Question: at which pressure does the minimum direct gap of ZrTiO4 (R-3m) reach 1.839 eV, within 0.004 eV? Calculations with PBE in CP2K answer it. Calculations can be done at 0, 3, 6 and 9 GPa and at no other settings.

A first run at 0 GPa yields 1.808 eV. The opening run took the outermost setting and fell short of the target. This leaves a single direction open. Moving to 3 GPa gives 1.837 eV. This meets the target of 1.839 eV within tolerance, and no further runs are needed.